For GeO2 (rutile) we ask which shear strain between [001] and [110] gives a mean nearest-neighbour distance of 1.8564 Å within 0.0008 Å. The answer comes from a series of HSE06 calculations carried out in the unnamed code. We can only run the calculation at the following settings: 0, +1.5, +3 and +4.5 %.

The first run, at 0 %, gives 1.8723 Å. The first run used a setting at one end of the range, and its value came out too high. That leaves only settings on one side, so the next run uses +3 %, which gives 1.8618 Å. A straight line through the last two runs reaches the target at about +4.5 %. The nearest setting available is +4.5 %, and it gives 1.8568 Å. This is close enough to 1.8564 Å, so the search is complete after three runs.